# Finding a crystal with a chosen longitudinal speed of sound among crystals of space group Pm-3

Here we have 11 crystals of space group Pm-3, and we look for one with a longitudinal speed of sound of 6.4 km/s, within 0.1 km/s. The longitudinal speed of sound is calculated for one candidate at a time with SevenNet-l3i5 in SevenNet 0.13.0.

Each candidate's volume per atom is known from earlier calculations, as shown in this table:

| candidate | volume per atom (Å³) |
|---|---|
| AlW6Si | 15.693 |
| Ta6AlSi | 17.165 |
| Ta6FeNi | 16.783 |
| AlInMo6 | 16.055 |
| Ta6HgSn | 18.854 |
| Mn6FeNi | 11.300 |
| Ti6InSn | 18.021 |
| V6AlP | 12.955 |
| Mn6AlIn | 12.514 |
| Ta6InSn | 18.970 |
| V6FePt | 13.125 |

Earlier results tell us something useful about crystals of space group Pm-3: when the volume per atom is larger, the longitudinal speed of sound is mostly lower. This guides which candidate we pick.

Our first candidate, Mn6AlIn, gives 5.1 km/s. We are below the target, which points to a smaller volume per atom. The next candidate is Mn6FeNi, with a volume per atom of 11.300 Å³, and it gives 6.3 km/s. This crystal matches the target of 6.4 km/s, so we are done after two runs.